**Finding the biaxial strain in the (001) plane that gives Si2GeSnO8 (P2/m) a target strain normal to the plane**

Here the goal is a strain normal to the plane of 2.2 % for Si2GeSnO8 (P2/m), to within 0.2 %, by adjusting the biaxial strain in the (001) plane. I did the calculations with rigid-ion Morse in LAMMPS 22 Jul 2025. For this I'm restricted to runs at -2.4, -1.2, +1.2 and +2.4 %.

I started at +2.4 % and got -2.1 %. The current value is too low. I went to +1.2 % because a crystal that is stretched in a plane usually gets thinner across it, and that run returned -1.0 %. Fitting a straight line to the last two points puts the target near -2.3 %, so I ran the closest available setting, -2.4 %, and got 2.2 %. That falls inside the tolerance, and the search took three runs in total.